The task is to find the biaxial strain in the (010) plane at which Ga2O3 (C2/m) has a volume per atom of 10.280 Å³, within 0.030 Å³, using r2SCAN in the unnamed plane-wave code. Calculations are available only at the following settings: -1.5, 0, +1.5 and +3 %.

At 0 %, the first run yields 10.504 Å³.

The value so far is too high. Since stretching a crystal usually gives it more volume, the next run uses −1.5 %, which gives 10.287 Å³.

This is within the tolerance, which ends the search after two runs.